Formation energy among crystals of space group R-3c that contain fluorine

Among 8 crystals of space group R-3c that contain fluorine, one is sought whose formation energy equals −3.59 eV/atom to within 0.06 eV/atom. Candidates are calculated in turn with PBEsol, using VASP. Earlier calculations provide the mean nearest-neighbour distance for every candidate. These values are given in the following table.

| candidate | mean nearest-neighbour distance (Å) |
|---|---|
| VF3 | 1.9243 |
| Na2F3 | 2.2513 |
| AlF3 | 1.8081 |
| Cu2F3 | 2.0623 |
| GaF3 | 1.9007 |
| CrF3 | 1.9019 |
| Ag2F3 | 2.2688 |
| InF3 | 2.0838 |

Within crystals of space group R-3c that contain fluorine, earlier calculations show that a higher formation energy mostly accompanies a larger mean nearest-neighbour distance. Candidates are chosen with this in mind. Starting with GaF3, one obtains a formation energy of −2.63 eV/atom. This is too high, so a crystal with a smaller mean nearest-neighbour distance is taken next: AlF3, whose mean nearest-neighbour distance is 1.8081 Å. It gives −3.58 eV/atom. The search thus ends with this crystal, whose value matches the target of −3.59 eV/atom within the tolerance.